The aim was a strain normal to the plane of 1.147 % for Ta2SbAsO8 (P1), within 0.100 %, by adjusting the biaxial strain in the (001) plane. All runs were r2SCAN calculations in VASP. The set-up only allows runs at -1.5, -0.75, +0.75 and +1.5 %, so I can't check any intermediate values.

At +1.5 %, the starting point, the result was -1.046 %.

So far the value had come out too low. As a crystal that is stretched in a plane usually gets thinner across it, the sensible next step was -0.75 %, and that run gave 0.536 %.

A linear estimate from the last two points puts the target at roughly -1.62 %, so the next run was at -1.5 %, the closest available setting, giving 1.087 %.

This meets the target of 1.147 %. The answer is therefore -1.5 %, with 1.087 %, found in three runs.